A search over germanium vacancies for a chosen defect formation energy

Our goal is a crystal with a defect formation energy of 2.93 eV, within 0.40 eV, among 11 germanium vacancies. With PET-OMat-S in UPET, we calculate one candidate at a time until we find one. Earlier calculations already give the outward shift of the neighbours for each candidate, as listed in the following table.

| candidate | crystal structure | defect | mean outward shift of neighbours (Å) |
|---|---|---|---|
| Ge2PbC3 | P3m1 | Ge vacancy (site 2 of 2), cell of 23 atoms | 0.074 |
| Ti10Si3Ge3 | P-62m | Ge vacancy, cell of 31 atoms | −0.029 |
| Ge7Te4SeS2 | Cm | Ge vacancy (site 6 of 7), cell of 41 atoms | 0.085 |
| Si7Ge4Sn | Cm | Ge vacancy (site 1 of 4), cell of 23 atoms | −0.233 |
| Zn2GeO4 | I-42d | Ge vacancy, cell of 27 atoms | 0.182 |
| Si3Ge7C4 | R3m | Ge vacancy (site 5 of 7), cell of 41 atoms | −0.366 |
| Si3Ge4C | R3m | Ge vacancy (site 4 of 4), cell of 31 atoms | −0.332 |
| Pt4Si3Ge3 | P-6m2 | Ge vacancy (7-fold site), cell of 29 atoms | −0.135 |
| GeSb2Se4 | R-3m | Ge vacancy, cell of 27 atoms | −0.052 |
| Si3Ge4Sn | R3m | Ge vacancy (site 8 of 8), cell of 47 atoms | −0.481 |
| Mg2GeSnO6 | R3 | Ge vacancy, cell of 39 atoms | 0.234 |

We can guide the search with a trend seen in earlier results for germanium vacancies: where the outward shift of the neighbours is larger, the defect formation energy is mostly higher as well. We begin the search with the Ge vacancy in GeSb2Se4, obtaining a defect formation energy of 0.47 eV. The result lies below the target. Following the rule of thumb, we pick a crystal whose outward shift of the neighbours is larger, namely the Ge vacancy in Zn2GeO4 (0.182 Å), and obtain 10.69 eV. From the last two results, a linear estimate gives an outward shift of the neighbours of roughly 0.004 Å. Among the candidates left, the Ge vacancy in Ti10Si3Ge3 is nearest with −0.029 Å. The result is 3.62 eV. No untried candidate has an outward shift of the neighbours between −0.052 Å and −0.029 Å, which is the range that the results so far and the guiding rule point to for the crystal we are after. The search for a crystal meeting the target of 2.93 eV therefore finishes after three runs without a match, and the best result remains that of the Ge vacancy in Ti10Si3Ge3, at 3.62 eV.